This search looks for the strain along [100] under uniaxial stress that brings the transverse strain of Co2NiSi6 (I4/mmm) to 0.3 %, to within 0.1 %, using PBE in the unnamed plane-wave code. Because runs can only be performed at -2, -1, +1 and +2 %, the question comes down to choosing among these settings.

At +1 %, the opening run comes out at −0.3 %. It is known that a crystal that is stretched in one direction usually shrinks across it. Since the value found so far is too low, the search shifts accordingly to −1 %, where the result is 0.3 %. That falls inside the tolerance, which brings the search to a close.